Calculations with PET-OMAD-S in UPET were used to establish at which pressure the transverse speed of sound of BeO (wurtzite) comes to 6.963 km/s, with a tolerance of 0.004 km/s. No settings other than 0, 3, 6 and 12 GPa are accessible in the calculations.

An initial calculation at 0 GPa resulted in 6.883 km/s. A value that was too low was obtained with the first run, which used an extreme setting. Settings on one side only are left to be tried. 6 GPa was run next and yielded 6.954 km/s.

Since the target was approached but not reached, the setting was taken further to 12 GPa, where 6.965 km/s was obtained. With this result inside the tolerance, the search was concluded after three runs. Interpolation between the runs indicates that exactly 6.963 km/s would be reached at about 10.91 GPa.

For reference, the runs described above are tabulated below in order of execution.

```
pressure (GPa)  transverse speed of sound (km/s)
0                                          6.883
6                                          6.954
12                                         6.965
```